For SrS (rock salt), which share of S replaced by Se gives a band gap of 2.30 eV, within 0.02 eV? We answer this with calculations in CP2K, using PBE. The calculations use structures that had previously been relaxed with PBEsol. A run may be requested at 0, 25, 50, 75 and 100 %, but not at any other setting.

The search starts at 50 %. The result there is 2.20 eV. This is below the target. With only one result, the direction is not yet known, so a second run at 100 % is needed. It yields 2.08 eV. From the last two runs, a linear estimate places the target near 8 %. The run at 0 %, the nearest available, yields 2.39 eV. A straight line through the last two runs reaches the target at about 29 %. The nearest available setting is 25 %, which gives 2.30 eV. This is within the tolerance of the target, and the search is complete.